Among 10 crystals of three elements, we seek a maximum zone-centre phonon frequency without LO shift of 674 cm⁻¹, within 20 cm⁻¹. Each trial is one MACE-MPA-0 calculation in MACE 0.3.16.

From earlier calculations, the candidates have the following values of volume per atom.

| candidate | structure | volume per atom (Å³) |
|---|---|---|
| CdSnS2 | P4/mmm | 22.874 |
| Si3Pb3N8 | P-6 | 14.442 |
| Nb2PtSi2 | Immm | 15.187 |
| Nb6HgSn | Pm-3 | 18.902 |
| HfTaO4 | R-3m | 10.632 |
| NbSiO4 | I4_1md | 10.197 |
| Pt8Si7Ge | Pm | 15.381 |
| VAlCo2 | P4/mmm | 11.873 |
| MnGe3S4 | Pmmm | 19.544 |
| Mo2AsN | Pmm2 | 13.139 |

Use the trend found earlier for crystals of three elements: a larger volume per atom mostly means a lower maximum zone-centre phonon frequency without LO shift.

The search begins with Nb2PtSi2, giving 437 cm⁻¹. This is too low, so a crystal with a smaller volume per atom comes next: HfTaO4, with a volume per atom of 10.632 Å³. It gives 529 cm⁻¹. Since the value is too low, NbSiO4 follows, its volume per atom being smaller at 10.197 Å³. It yields 779 cm⁻¹. After three runs, the search for 674 cm⁻¹ stops without a match. The results and the search rule require a volume per atom between 10.197 Å³ and 10.632 Å³, and none of the remaining candidates lies in that interval. The nearest value found was 779 cm⁻¹, for NbSiO4.